Using SIESTA with PBE+D3(BJ), runs at several values of the pressure are made until the volume per atom of Sb3AsTe3Se3 (Cm) is within 0.200 Å³ of 26.360 Å³. Runs are available only at the following settings: 0, 2, 4 and 6 GPa.

Starting at 0 GPa, the calculation gives 28.902 Å³. So far the result is too high. It is known that pressure lowers the volume per atom, which points the search toward 2 GPa. That run gives 27.366 Å³. A linear estimate from the last two runs points to about 3.3 GPa. The run is made at 4 GPa, the nearest available setting, and yields 26.273 Å³. That is within the tolerance, so the search ends here.